### How the biaxial strain in the (001) plane changes the mean nearest-neighbour distance of SnC (zinc blende)

Here is our question. At which biaxial strain in the (001) plane does the mean nearest-neighbour distance of SnC (zinc blende) reach 2.1689 Å, within 0.0020 Å? We answer it with PET-MAD-S 1.6+D3(BJ) calculations in UPET. Keep in mind that only a few settings are available. They are -1.5, 0, +1.5 and +3 %.

The first run is at 0 %. It gives 2.1796 Å.

The current value is too high. Here the physics helps, since stretching a crystal usually moves its atoms apart. The next setting is therefore -1.5 %. It gives 2.1689 Å. This value lies within the tolerance. The search ends after two runs.